For Mn3TeO6 (R-3), the biaxial strain in the (0001) plane is sought that gives an in-plane stress of -4.0 GPa to within 0.4 GPa. Each setting is evaluated with MACE-MPA-0 in MACE. Runs can be carried out at -2, -1, +1 and +2 %, and at no other settings.

For the first run, at +1 %, the value obtained is 2.0 GPa. It is known that more stretching needs more tensile stress. With the current value too high, the search therefore continues at -2 %, where the result is -4.1 GPa. The result is close enough to the target value of -4.0 GPa, so the search ends after two runs. An interpolation between the calculated points places exactly -4.0 GPa at about -1.95 %.